## Searching point defects in crystals that contain arsenic for a wanted change in volume per atom

Using the unnamed code with PBEsol, we calculate the change in volume per atom of 9 point defects in crystals that contain arsenic one at a time until one comes within 0.100 % of −1.769 %. Earlier calculations give the distance to the site's neighbours of each candidate, as listed below.

```
candidate,crystal structure,defect,mean distance to neighbours (Å)
ZnIn2SnAs4,I-42m,"P-doped, cell of 32 atoms",2.514
Al4Ga2Sb5As,P3m1,"Mg-doped, cell of 48 atoms",2.731
AlIn4As2P3,R3m,16.7% C,2.476
Ga2AsP,P-4m2,12.5% Hg,2.506
Cd2AsBr,P3m1,"Sb-doped, cell of 36 atoms",2.618
In8As5N3,I-4m2,"Ge-doped, cell of 32 atoms",2.621
Al2In3As5,R3m,"Mg-doped, cell of 40 atoms",2.556
Al2Ga4Sb5As,P3m1,"Bi-doped, cell of 48 atoms",2.696
Ga3SbAs2,P3m1,25% Ge,2.499
```

Looking at earlier results for point defects in crystals that contain arsenic, a larger distance to the site's neighbours usually comes with a larger change in volume per atom. The search makes use of this.

1. The search opens with Sb-doped Cd2AsBr, and its change in volume per atom is 0.758 %.
2. With the result above the target, we try AlIn4As2P3 with 16.7% C, whose distance to the site's neighbours of 2.476 Å is smaller. Its result is −2.383 %.
3. A straight line through the last two results puts the target at a distance to the site's neighbours of about 2.504 Å. Of the remaining candidates, Ga2AsP with 12.5% Hg (2.506 Å) comes closest, and it gives 2.357 %.
4. A linear estimate through the two most recent results gives a distance to the site's neighbours of about 2.480 Å. Of the candidates still available, Ga3SbAs2 with 25% Ge lies nearest at 2.499 Å, and its result is −1.821 %.

That makes it the crystal the search was after, and it ends after four runs.